# Crystals that contain niobium screened for a target basal-plane product of resistivity and mean free path

Which of 11 crystals that contain niobium has a basal-plane product of resistivity and mean free path of 10.93 ×10⁻¹⁶ Ω m², within 0.70 ×10⁻¹⁶ Ω m²? We calculate the basal-plane product of resistivity and mean free path for one candidate at a time. Each run uses PBE in VASP. The Fermi velocity of each candidate was calculated earlier. The next table gives these values.

```
candidate         mean Fermi velocity (×10⁵ m/s)
TaNbC2 (P-3m1)                              4.19
TaNbCo2 (P4/mmm)                            3.14
HfNbCN (P4/mmm)                             7.69
Nb2PC (P3m1)                                3.68
TaNbP2 (R-3m)                               6.15
NbGa3 (I4/mmm)                              3.30
NbIr (P4/mmm)                               6.08
ZrNbSi (P3m1)                               4.24
HfNbC2 (P-3m1)                              5.25
NbRh (P4/mmm)                               5.95
NbCu (NiAs type)                            2.63
```

Among crystals that contain niobium, a higher Fermi velocity mostly goes with a smaller basal-plane product of resistivity and mean free path. This is known from earlier results. It guides the choice of candidates.

The first candidate is HfNbCN. Its basal-plane product of resistivity and mean free path comes out as 7.68 ×10⁻¹⁶ Ω m². The last result is too low. We therefore try TaNbP2, whose Fermi velocity of 6.15 ×10⁵ m/s is lower. This gives 5.97 ×10⁻¹⁶ Ω m². The result for TaNbP2 moved away from the target. This goes against the rule of thumb. So the Fermi velocity is not all that counts. We continue the search. We are below the target. Next is NbRh, with a lower Fermi velocity of 5.95 ×10⁵ m/s. Its result is 5.86 ×10⁻¹⁶ Ω m². NbRh did not behave as the rule of thumb predicts. Its result moved away from the target. The Fermi velocity is only a rough guide. We go on. We are below the target. Next is HfNbC2, with a lower Fermi velocity of 5.25 ×10⁵ m/s. Its result is 11.51 ×10⁻¹⁶ Ω m². This crystal meets the tolerance. The search ends after four runs.